Selecting from crystals that contain ruthenium by maximum zone-centre phonon frequency without LO shift

The search covers 11 crystals that contain ruthenium. Sought: a maximum zone-centre phonon frequency without LO shift of 530.1 cm⁻¹ within 10.0 cm⁻¹, calculated with GFN1-xTB in tblite, one candidate per run. Earlier calculations give the following volume per atom for the candidates.

| candidate | volume per atom (Å³) |
|---|---|
| TaRu11 (R32) | 14.054 |
| RuO2 (rutile) | 10.551 |
| NbRu11 (R32) | 14.262 |
| Ru11Mo (R32) | 14.496 |
| IrRu3O8 (Cmmm) | 10.787 |
| NiRu11 (P-6m2) | 14.004 |
| TiRu3O8 (C2/m) | 10.178 |
| CoRu7 (Amm2) | 13.551 |
| IrRu3O8 (C2/m) | 10.787 |
| NbRu3O8 (R-3) | 9.863 |
| PtRu7 (Fmm2) | 14.510 |

Among crystals that contain ruthenium, those with a larger volume per atom have mostly had a lower maximum zone-centre phonon frequency without LO shift in earlier results. The choice follows this trend.

Run 1: TaRu11. Result 212.1 cm⁻¹. A smaller volume per atom should raise the result. Candidate TiRu3O8 (10.178 Å³) gives 532.5 cm⁻¹. That matches the target within tolerance. The search ends with this crystal.